The task is to find the biaxial strain in the (010) plane at which ZrNb7N8 (C2/m) has a volume per atom of 11.087 Å³, within 0.020 Å³, using PBE calculations in VASP. The search is confined to -1, 0, +1 and +2 %, as these are the only settings at which runs can be made.

The first run, at +2 %, gives 11.234 Å³. The result so far is too high, and physics points the way: stretching a crystal usually gives it more volume. Moving accordingly to 0 % gives 10.966 Å³. By a linear estimate from the last two runs, the target lies near +0.9 %. The run at +1 %, the nearest setting available, gives 11.100 Å³. That is within the tolerance, so the search ends after three runs.